Density of InAs (wurtzite) as a function of share of In replaced by Al

At what share of In replaced by Al is the density of InAs (wurtzite) equal to 5.024 g/cm³, within 0.090 g/cm³? PBEsol calculations in VASP 6.6.1 give the answer. The search is limited to 0, 33.3, 66.7, 83.3 and 100 %, as runs at other settings are not possible.

A run at 83.3 % yields 4.085 g/cm³. Too low. One point gives no direction, so the next run is at 66.7 %, with 4.449 g/cm³.

A straight line through the last two runs reaches the target at about 40 %. The nearest available setting is 33.3 %, which gives 5.076 g/cm³. That result is close enough to 5.024 g/cm³. The search stops after three runs.